### Finding the biaxial strain in the (0001) plane that gives ZrSiC2 (P3m1) a set mean nearest-neighbour distance

We calculate the mean nearest-neighbour distance of ZrSiC2 (P3m1) with PBEsol in VASP 6.6.1 at several values of the biaxial strain in the (0001) plane until it equals 1.9861 Å within 0.0007 Å. Runs are possible only at -1.6, -0.8, 0, +0.8 and +1.6 %.

The run at -1.6 % comes out at 1.9750 Å.

The value is too low. Since stretching a crystal usually moves its atoms apart, the next setting is 0 %, which gives 1.9826 Å.

Drawing a straight line through the last two results gives roughly +0.74 %. The closest setting, +0.8 %, yields 1.9863 Å.

The target of 1.9861 Å is met within the tolerance, and the search stops here.